### Screening of crystals that contain rubidium for a chosen Young's modulus

Among 14 crystals that contain rubidium, one with a Young's modulus of 78.65 GPa to within 6.00 GPa was sought. Candidates were calculated one at a time with SevenNet-l3i5+D3(BJ) in SevenNet 0.13.0. Listed below is the formation energy for each candidate, as known from earlier calculations.

| candidate | formation energy (eV/atom) |
|---|---|
| Rb2KTa3B2O12 (Amm2) | −2.6711 |
| Rb2TaNbO6 (I4mm) | −2.5323 |
| RbY2AgF8 (P2/m) | −3.4309 |
| RbLiBrCl (R3m) | −1.8730 |
| Rb3Mo2Cl9 (P6_3/mmc) | −1.5294 |
| Rb3W2Cl9 (P6_3/mmc) | −1.4526 |
| RbGaH8N4 (P4/n) | −0.4357 |
| RbInH8N4 (P4/n) | −0.3407 |
| RbNaTa2O6 (P4/mmm) | −2.6632 |
| Cs3Rb5O4 (Cm) | −1.0508 |
| Rb3Cr2Cl9 (P6_3/mmc) | −1.6857 |
| RbY2AgF8 (P2_1/m) | −3.4267 |
| RbK2Ta3B2O12 (Amm2) | −2.6795 |
| RbHf2AlS6 (P4/mmm) | −1.3417 |

The choice of candidates was guided by earlier results for crystals that contain rubidium, in which those with a higher formation energy mostly show a lower Young's modulus.

Calculation starts with RbInH8N4, which gives 21.91 GPa. Below target. Next is Cs3Rb5O4, chosen for its lower formation energy (−1.0508 eV/atom), with the result 10.23 GPa. This step, to Cs3Rb5O4, took the result away from the target despite the rule of thumb, and the formation energy is therefore not all that matters. Since the value falls short, a candidate with a lower formation energy comes next. That is RbLiBrCl (−1.8730 eV/atom), which gives 18.55 GPa. Since the value is below the target, the next choice is Rb2KTa3B2O12, whose formation energy is lower at −2.6711 eV/atom. The result is 177.81 GPa. A straight line through the last two results puts the target at a formation energy of about −2.1742 eV/atom. Of the remaining candidates, Rb2TaNbO6 comes nearest (−2.5323 eV/atom) and gives 77.64 GPa. The search thus ends with this crystal, which meets the target within the tolerance.